In this example we wanted to know at which biaxial strain in the (010) plane the mean nearest-neighbour distance of TiFe3Co2 (Cmmm) reached 2.462 Å, within 0.001 Å. We answered this with EAM calculations in LAMMPS. We restricted ourselves to -3, -2, -1 and 0 %, because no calculations could be carried out at any other setting.

The first run, at −1 %, gave 2.465 Å. We were too high at this stage. Since stretching a crystal usually moves its atoms apart, we moved to −2 %, on the side that should correct this. That run gave 2.462 Å. This was within the tolerance, so the search stopped here.